Matching the volume per atom to a target across crystals that contain zinc

The goal is a volume per atom of 10.30 Å³, to within 0.60 Å³, among 15 crystals that contain zinc. Candidates are calculated one after another with PBE in VASP.

The mean atomic mass of each candidate, known beforehand, is listed below.

| candidate | structure | mean atomic mass (u) |
|---|---|---|
| ZnGe2N2 | P6_3/mmc | 48 |
| Zn2CdSe3 | P-3m1 | 80 |
| ZnAuS3 | cubic perovskite | 72 |
| ZnBe4Te | P4mm | 38 |
| Zn4BeO | P4/mmm | 48 |
| ZnGe2N4 | Imm2 | 38 |
| Mg3ZnS4 | P4/mmm | 33 |
| La2Zn5Si | Cmcm | 79 |
| ZnC2 | I4/mmm | 30 |
| Mg2Zn3O5 | I4/mmm | 32 |
| Zn4W | P4/mmm | 89 |
| Mg3Zn2O3 | P4/nmm | 31 |
| ZnCd3Se2 | P6/mmm | 93 |
| ZnSiN2 | Pna2_1 | 30 |
| Zn6O | P3m1 | 58 |

Guide for the choice: in earlier results for crystals that contain zinc, the volume per atom was mostly larger where the mean atomic mass was higher.

The calculation for Zn2CdSe3, the first candidate, yields 20.84 Å³. Too high, so next comes a crystal with a lower mean atomic mass: ZnGe2N4, at 38 u. It gives 11.59 Å³. From the last two results, a linear estimate puts the target near a mean atomic mass of 32 u. The next candidate is therefore Mg2Zn3O5, with 32 u. It gives 9.95 Å³. It meets the target 10.30 Å³, and the search ends with this crystal.